**Locating the pressure at which H2SeO3 (P1) attains a given mean nearest-neighbour distance**

We sought the pressure at which the mean nearest-neighbour distance of H2SeO3 (P1) reaches 1.223 Å to within 0.001 Å, using rev-vdW-DF2 calculations in VASP. Runs are available at 0, 2, 4 and 6 GPa and at no other settings.

An initial calculation at 0 GPa returned 1.227 Å.

The value obtained so far was too high. Since pressure usually brings the atoms closer together, the next run used 4 GPa, which gave 1.220 Å.

A straight line through the last two points reaches the target at about 2.3 GPa. The nearest available setting is 2 GPa, which gave 1.223 Å.

With this value inside the tolerance, the search was concluded.